# Target density for Ba2TiSnO6 (P4/mmm): a search over the strain along [001] under uniaxial stress

To find the strain along [001] under uniaxial stress for which the density of Ba2TiSnO6 (P4/mmm) is 6.453 g/cm³ (within 0.005 g/cm³), I ran a series of PBE calculations in Quantum ESPRESSO. Only 0, +1, +2 and +3 % can be used as settings.

The first run, at +3 %, gives 6.354 g/cm³.

I found the value to be too low. As stretching a crystal usually lowers its density, the next setting to try was +2 %, and it gave 6.387 g/cm³.

A linear estimate from the last two points gives about 0.0 %, so I chose the nearest available setting, 0 %. This yields 6.451 g/cm³.

The value is within the tolerance, so the search was complete after three runs.

All runs discussed above are listed in the table that follows, from first to last.

| strain (%) | density (g/cm³) |
|---|---|
| 3 | 6.354 |
| 2 | 6.387 |
| 0 | 6.451 |